## Crystals of space group P2/m screened for a given formation energy

Among 11 crystals of space group P2/m, we looked for a crystal with a formation energy of -3.504 eV/atom, within 0.100 eV/atom. Each candidate was calculated separately with PBE in GPAW. For all candidates, the mean atomic mass was available in advance, as listed in the following table.

```
candidate,mean atomic mass (u)
Al2InNi,56.9
VW2MoSi8,61.6
TiW7,166.8
Cu7AgO4,51.4
Ti2FeMo,61.9
W3MoSi8,72.7
Zr2HfGeO8,46.8
YScO3,36.4
CuAu3Sb4,142.7
AlIn5Ni2,89.8
BaMgCd4Sb4,109.8
```

Earlier results for crystals of space group P2/m showed that those with a higher mean atomic mass mostly had a higher formation energy, and this guided the choice of candidates.

1. First, Cu7AgO4 was calculated, giving a formation energy of -0.341 eV/atom.
2. That was too high, so a crystal with a lower mean atomic mass came next: YScO3, whose mean atomic mass was 36.4 u. It gave -3.458 eV/atom.

That result matched -3.504 eV/atom within the tolerance, so the search stopped after two runs.